# Finding a prescribed electron affinity within films that contain phosphorus

We look among 14 films that contain phosphorus for one with an electron affinity of 3.427 eV, within 0.060 eV. The candidates are calculated one after the other with HSE06@PBE, using GPAW 26.7.0. The geometries were not relaxed with the method used here but beforehand with PBEsol.

For each candidate, the band gap is already known from previous calculations. These values are collected below.

| candidate | crystal structure | film | band gap (eV) |
|---|---|---|---|
| Zn2PI(11-20) | R3m | 6.0 Å | 2.83 |
| AlGa5P6(010) | Cm | 5.8 Å | 1.02 |
| Al2AsP(11-20) | R3m | 17.8 Å | 1.66 |
| GaPO4(100) | I-4 | 9.9 Å | 5.14 |
| AlGaIn3P5(010) | Cm | 6.0 Å | 1.17 |
| ZnGaPS(11-20) | R3m | 3.8 Å | 3.44 |
| BeSnP2(110) | I-42d | 9.5 Å | 1.05 |
| AlGaPN(010) | Cm | 7.0 Å | 1.81 |
| AlP(11-20) | wurtzite | 13.5 Å | 2.49 |
| Al6SbAsP4(010) | Cm | 17.9 Å | 1.21 |
| Al3Sb2P(100) | Imm2 | 8.4 Å | 1.53 |
| Al2GaP2N(010) | – | 12 Å, N at the surface | 1.50 |
| Al2GaAs2P(11-20) | P3m1 | 4.0 Å | 2.60 |
| AlB3PN3(010) | Cm | 5.6 Å | 2.94 |

The choice is guided by earlier results for films that contain phosphorus, in which those with a larger band gap mostly have a smaller electron affinity. For the first candidate, Zn2PI(11-20), the electron affinity comes out at 3.332 eV. As the result lies below the target, the next choice is Al2GaAs2P(11-20), with a smaller band gap of 2.60 eV. It gives 3.415 eV. The result fits the target, so this is the crystal in question. In all, two runs were made.